## Sifting through bismuth-doped crystals for a given substitution energy

Calculations with SevenNet-l3i5 in SevenNet 0.13.0 are made one candidate at a time, to find which of 10 bismuth-doped crystals has a substitution energy of 2.6 eV, within 0.2 eV.

For every candidate, the distance to the site's neighbours is known from previous calculations:

| candidate | crystal structure | defect | mean distance to neighbours (Å) |
|---|---|---|---|
| Hf3SnO8 | Immm | Bi-doped, cell of 24 atoms | 2.2357 |
| CoNi3Si8 | Pm-3m | Bi-doped, cell of 24 atoms | 2.5397 |
| CuAgHgSiSe4 | I-4 | Bi-doped, cell of 32 atoms | 2.8931 |
| W2MoSi6 | C2/m | Bi-doped, cell of 45 atoms | 2.7487 |
| NaAlTeS | Pmm2 | Bi-doped, cell of 32 atoms | 2.7302 |
| PtIrSi2 | Pmn2_1 | Bi-doped, cell of 32 atoms | 2.8464 |
| TaMoCN | P3m1 | Bi-doped, cell of 32 atoms | 2.4504 |
| Ti3NbO8 | Pmm2 | Bi-doped, cell of 24 atoms | 2.2933 |
| GeSn | P3m1 | Bi-doped, cell of 24 atoms | 2.8157 |
| Si5GeSnC5 | P3m1 | Bi-doped, cell of 48 atoms | 2.2551 |

Previous results offer a hint for bismuth-doped crystals: where the distance to the site's neighbours is larger, the substitution energy is mostly lower.

1. The search starts with Bi-doped CuAgHgSiSe4, which gives 0.1 eV.
2. Below the target, then. Next in line is Bi-doped CoNi3Si8, chosen for its smaller distance to the site's neighbours of 2.5397 Å, and it gives 2.6 eV.

This is the crystal the search was looking for, found after two runs.